Among 9 crystals of two elements, the question is which has a density of states near the Fermi level of 0.74 states/eV per atom, within 0.03 states/eV per atom. To answer it, candidates are calculated in turn with PBEsol+SOC in the unnamed code. Earlier calculations give the mean nearest-neighbour distance for every candidate, as listed below.

| candidate | structure | mean nearest-neighbour distance (Å) |
|---|---|---|
| ThSb | CsCl type | 3.2967 |
| GaBi | zinc blende | 2.7554 |
| AuSn | NiAs type | 2.8035 |
| ThP | CsCl type | 3.0367 |
| ThAs | CsCl type | 3.1191 |
| TlBi | CsCl type | 3.3959 |
| PtGe | I-4m2 | 2.5502 |
| ThBi | CsCl type | 3.3598 |
| In2O | Pn-3m | 2.1750 |

Within crystals of two elements, the density of states near the Fermi level has mostly been higher where the mean nearest-neighbour distance is larger, according to earlier results. This rule, limited to crystals of two elements, steers the choice of candidates.

1. First calculated is ThAs, and the result is 0.82 states/eV per atom.
2. Since the result lies above the target, we turn to a crystal with a smaller mean nearest-neighbour distance. This is ThP, at 3.0367 Å, and it gives 0.75 states/eV per atom.

With this result the search is complete, and this is the crystal that was looked for.